Among 10 crystals of space group R3m that contain arsenic, one with a maximum zone-centre phonon frequency without LO shift of 299.0 cm⁻¹ to within 5.0 cm⁻¹ was sought. Candidates were calculated one at a time with PET-OMat-S in UPET 0.3.1. For reference, the table below lists the bulk modulus of all candidates, taken from earlier calculations.

| candidate | bulk modulus (GPa) |
|---|---|
| Ga5As4N | 66 |
| Ga5SbAs3P | 57 |
| Al4InSb2As3 | 54 |
| Al5SbAs3P | 64 |
| Al2In3SbAs4 | 50 |
| In5SbAs3P | 46 |
| CuGeAsSe | 60 |
| Al2Ga3As4P | 65 |
| AlIn3SbAs3 | 47 |
| Ga5Sb2As2P | 54 |

Earlier results for crystals of space group R3m that contain arsenic show that those with a higher bulk modulus mostly have a higher maximum zone-centre phonon frequency without LO shift. This trend guided the choice of candidates.

1. First in line is In5SbAs3P, yielding 288.5 cm⁻¹.
2. Since the value is below the target, the next choice is AlIn3SbAs3, whose bulk modulus is higher at 47 GPa. The result is 299.7 cm⁻¹.

The search thus ends with this crystal, which meets the target within the tolerance.